This brief searches 13 crystals of space group Cm for one whose formation energy is −0.439 eV/atom, to within 0.060 eV/atom. Each candidate is calculated in turn with MACE-MPA-0, using MACE 0.3.16. The table lists the mean nearest-neighbour distance of each candidate, taken from earlier calculations.

\begin{tabular}{lr}
\hline
candidate & mean nearest-neighbour distance (Å) \\
\hline
Zn4S3O & 2.18 \\
Zn4GeSn3O12 & 1.91 \\
Ga8SbAsP6 & 2.40 \\
Zn3CuO4 & 1.99 \\
PtIr7SiGe7 & 2.47 \\
AlGaInSbN2 & 2.18 \\
Ce2TaPO8 & 1.90 \\
InBSb2 & 2.32 \\
AlGa5AsP5 & 2.33 \\
BeCu3O4 & 1.80 \\
Ge7Sn5 & 2.59 \\
SiGe2PbS5 & 2.39 \\
PdPt7Si4Ge4 & 2.46 \\
\hline
\end{tabular}

Among crystals of space group Cm, a larger mean nearest-neighbour distance mostly goes with a higher formation energy, according to earlier results. The search uses this to choose the next candidate. We start with PdPt7Si4Ge4, which gives −0.580 eV/atom. Too low. A larger mean nearest-neighbour distance should help, so PtIr7SiGe7 (2.47 Å) comes next and yields −0.401 eV/atom. This crystal meets the target within the tolerance, which ends the search after two runs.